The question addressed here is at which biaxial strain in the (110) plane the minimum direct gap of YScInN3 (I4mm) reaches 0.569 eV, within 0.010 eV. It is answered by PBE calculations in VASP. The set of settings at which runs are possible is limited to 0, +1.5, +3 and +4.5 %.

The search begins at 0 %, where the value is 0.696 eV. The search began at an extreme of the available settings. The value obtained there was too high, which leaves only settings on one side. Of these, +3 % is taken next and gives 0.574 eV. The result is within the tolerance, so the search is complete after two runs.